The aim was to find the biaxial strain in its plane at which ZrSeS (single layer) has an effective hole mass of 0.45 mₑ, to within 0.01 mₑ, using GFN1-xTB calculations in tblite. The available runs are restricted to -1.5, 0, +1.5 and +3 %, and intermediate settings were not computed.

A first calculation at +3 % yields 0.56 mₑ. With the first run at an extreme setting giving too high a value, there was only one way to go, and +1.5 % was run next, giving 0.52 mₑ.

A linear estimate from the last two runs points to about −1.1 %. We used −1.5 %, as near to this as possible, and found 0.45 mₑ. With this the target of 0.45 mₑ is met within the tolerance, and the search is complete.